Question: which biaxial strain in the (11-20) plane brings the density of CdSnO3 (R32) to 7.171 g/cm³, within 0.010 g/cm³? We use PBEsol calculations in VASP to find out. Only the settings -1.6, -0.8, 0, +0.8 and +1.6 % can be used for the runs.

Run 1 is at +1.6 %. We get 7.045 g/cm³. With +0.8 % we get 7.097 g/cm³. We chose this setting because the last value was too low and stretching a crystal usually lowers its density. A linear estimate from the last two runs gives about -0.34 %. The nearest setting available is 0 %. There we get 7.151 g/cm³. Right direction, too small a step. We continue to -0.8 %. The result is 7.206 g/cm³. The target 7.171 g/cm³ lies between the results for -0.8 % and 0 %. These two settings are neighbours. Neither result is within the tolerance. The closest is 0 %, with 7.151 g/cm³. A straight line between the two results reaches the target at about -0.29 %.